We look for the pressure that gives GaN (wurtzite) a band gap of 3.428 eV, to within 0.020 eV. Each run is an HSE06@PBE calculation in GPAW 26.7.0. Structure relaxation was done separately, with PBEsol. For this search, the available settings are 0, 2.5, 5 and 7.5 GPa. Values in between cannot be calculated.

First try: 0 GPa. This gives 3.208 eV. The first run used the setting at one end of the range. Its result was too low. Only settings on one side remain, so 2.5 GPa comes next. It gives 3.314 eV.

Draw a straight line through the last two results. It hits the target at about 5.2 GPa. We run the nearest setting, 5 GPa, and get 3.414 eV. The result matches 3.428 eV within the tolerance. We stop here.